This entry searches 15 crystals of space group Pm for one with a minimum direct gap of 2.6 eV, within 0.1 eV. Candidates are calculated one by one with r2SCAN in VASP. Geometries were not relaxed here. They were taken from a relaxation with PBE.

Candidates and their known mean atomic mass:

| candidate | mean atomic mass (u) |
|---|---|
| Cd4Te2SeS | 102.0 |
| TaNb2VO10 | 41.3 |
| GaIn3N4 | 58.8 |
| Ta2NbSbO10 | 52.6 |
| La2YScO6 | 50.8 |
| Al2GaInCd2O8 | 42.2 |
| TaSbO5 | 54.7 |
| Y4Sc2InBN8 | 42.7 |
| Cd3HgTe4 | 131.0 |
| ZrHfTi2O8 | 41.1 |
| Ga3BSb4N8 | 51.2 |
| ScAl2InN4 | 33.7 |
| Ta2NbVO10 | 47.6 |
| Hf3Ge3N8 | 61.8 |
| Ta2NbAsO10 | 49.3 |

For crystals of space group Pm, earlier results indicate that the minimum direct gap is mostly smaller where the mean atomic mass is higher. The search uses this to decide which candidate to try. Starting with Y4Sc2InBN8 gives a minimum direct gap of 1.5 eV. The result is below the target. ScAl2InN4 has a lower mean atomic mass (33.7 u) and is tried next. It gives 2.6 eV. This crystal meets the target. Done.